The search seeks, among 10 crystals that contain caesium, one with a minimum direct gap of 4.642 eV to within 0.100 eV, calculating each candidate in turn with HSE06 in VASP. Structures had previously been relaxed with PBEsol.

The table lists the known mean atomic mass of every candidate.

```
candidate                  mean atomic mass (u)
Cs2GaAgF6 (Fm-3m)                            56
Cs2InAgF6 (Fm-3m)                            60
CsPbF3 (cubic perovskite)                    79
CsAu (CsCl type)                            165
CsF (rock salt)                              76
Cs2NaInCl6 (Fm-3m)                           62
Cs2AlAgF6 (Fm-3m)                            51
CsS3Cl (R3m)                                 53
Cs2NaScCl6 (Fm-3m)                           55
Cs2TiCu2Se4 (P4_2/mcm)                       84
```

In earlier results for crystals that contain caesium, those with a higher mean atomic mass mostly showed a smaller minimum direct gap. Candidates are chosen with this in mind.

The first calculation, of Cs2InAgF6, yields 3.948 eV. To raise the result, Cs2AlAgF6, with a lower mean atomic mass of 51 u, is calculated next: 5.647 eV. From the last two results, a linear estimate gives a mean atomic mass of about 56 u. The closest candidate left is Cs2GaAgF6 (56 u), which gives 4.729 eV. The search ends here, as this crystal fulfils the requirement.